The goal is a mean nearest-neighbour distance of 2.407 Å, within 0.001 Å, for WMoS4 (P-6m2), and the setting we vary is the strain along [11-20] under uniaxial stress. All runs use rev-vdW-DF2 in VASP. Runs are only possible at the following settings: 0, +1, +2 and +3 %.

At 0 %, the first calculation yields 2.413 Å. The first run used the setting at the very end of the range, and its result came out too high. That leaves only the settings on one side of it, so the next run used +1 %, which gave 2.410 Å. The linear estimate from the last two runs is about +2.0 %. The closest setting we can use is +2 %, which yields 2.407 Å. This lies within the tolerance of the target, so the search ends here, after three runs.